**Finding a crystal with a target maximum zone-centre phonon frequency without LO shift among crystals of space group P6_3/mmc that contain sulfur**

Which of 14 crystals of space group P6_3/mmc that contain sulfur has a maximum zone-centre phonon frequency without LO shift of 333.2 cm⁻¹, within 10.0 cm⁻¹? We calculate the maximum zone-centre phonon frequency without LO shift for one candidate at a time, with PET-OMAD-S in UPET. We start from the mean nearest-neighbour distance values of the candidates, which come from earlier calculations:

| candidate | mean nearest-neighbour distance (Å) |
|---|---|
| PbSbS2 | 2.7370 |
| VPbS2 | 2.4821 |
| Sn2CS | 2.5317 |
| NaLiS2 | 2.4249 |
| BaSnS3 | 2.7219 |
| NaNbS2 | 2.5619 |
| Hf2SN2 | 2.2345 |
| AlInS3 | 2.4181 |
| KNbS2 | 2.6350 |
| GaInS3 | 2.4493 |
| BaNiS3 | 2.4583 |
| Sn2SN2 | 2.2607 |
| ScInS2 | 2.6936 |
| LiNbS2 | 2.4905 |

Earlier results show a rule for crystals of space group P6_3/mmc that contain sulfur: if the mean nearest-neighbour distance is larger, the maximum zone-centre phonon frequency without LO shift is mostly lower. The choice follows this rule. The first candidate is ScInS2, with a maximum zone-centre phonon frequency without LO shift of 352.1 cm⁻¹. Too high. We pick a crystal with a larger mean nearest-neighbour distance, BaSnS3 (2.7219 Å), and get 338.1 cm⁻¹. So this is the crystal we wanted, found after two runs.